## Finding the pressure that gave Sn (I4_1/amd) a set lattice parameter c

Aim of this series: the pressure giving Sn (I4_1/amd) a lattice parameter c of 3.123 Å within 0.003 Å, found from runs with PBEsol in the unnamed code. Settings available for the runs: 0, 1, 2 and 3 GPa. Nothing in between could be run.

The series began at 0 GPa, with a result of 3.176 Å. So far the result was too high. It is known that pressure usually shortens the lattice parameters. On that basis 1 GPa was chosen next. It gave 3.156 Å. A linear estimate placed the target at about 2.6 GPa. The run was made at 3 GPa instead, as the nearest possible setting, and gave 3.121 Å. The result lay within the tolerance, so the search stopped there.